# Finding a crystal with a chosen band gap among crystals that contain aluminium

Using LDA in GPAW, we calculate the band gap of 14 crystals that contain aluminium, one at a time, until we find one at 1.409 eV within 0.200 eV. The structures used here come from an earlier relaxation with PBEsol.

For every candidate, the mean atomic mass is known in advance and listed below.

| candidate | structure | mean atomic mass (u) |
|---|---|---|
| LaYScAlO6 | R3 | 40 |
| Sc2Al3GaN6 | Cm | 27 |
| SrZrAl2O6 | I-42m | 33 |
| AlNi3 | Cu3Au type | 51 |
| AlIn2As3 | Cmc2_1 | 80 |
| HfTaAl3C4 | P-6m2 | 54 |
| KAlTe2 | P3m1 | 80 |
| YAl2GaO6 | Cm | 31 |
| Al6Ni5Pd | C2/m | 47 |
| Al2O3 | Pbcn | 20 |
| AlInO3 | R3c | 38 |
| NbAlO4 | P2_12_12 | 31 |
| AlGa2P3 | Imm2 | 43 |
| LaLuAl2O6 | P-3m1 | 46 |

When choosing among crystals that contain aluminium, it helps that a higher mean atomic mass has mostly gone with a smaller band gap in earlier results for such crystals. We let this guide the search. First up is LaYScAlO6. Its band gap is 4.268 eV. Too high. The next candidate should have a higher mean atomic mass, so we pick AlIn2As3, with 80 u, and get 0.250 eV. The value lies below the target, so we turn to HfTaAl3C4, whose mean atomic mass of 54 u is lower. It comes out at 0.000 eV. With HfTaAl3C4 we ended up further from the target, contrary to the rule of thumb. Clearly mean atomic mass does not decide everything, and we continue. We are too low, which points to a crystal with a lower mean atomic mass. With 43 u, AlGa2P3 fits, and it gives 1.476 eV. This is the crystal that meets the target, found after four runs.